**Determination of the strain along [11-20] under uniaxial stress that sets the Fermi velocity of HfBe2 (P6/mmm)**

Calculations with LDA in Elk 10.4.9 determine which strain along [11-20] under uniaxial stress brings the Fermi velocity of HfBe2 (P6/mmm) to 4.628 ×10⁵ m/s, within 0.005 ×10⁵ m/s. The structures used here come from a prior relaxation with r2SCAN. For this search, runs are limited to 0, +0.75, +1.5 and +2.25 %.

Run 1 is made at +1.5 %. Result: 4.668 ×10⁵ m/s. Since the value is too high and its dependence on the setting is not yet known, a second run is made at +0.75 %. It gives 4.704 ×10⁵ m/s. The last two runs define a straight line that meets the target at about +2.33 %. At +2.25 %, the nearest setting available, the result is 4.630 ×10⁵ m/s. This meets the target of 4.628 ×10⁵ m/s: at +2.25 % the value is 4.630 ×10⁵ m/s. The search took three runs.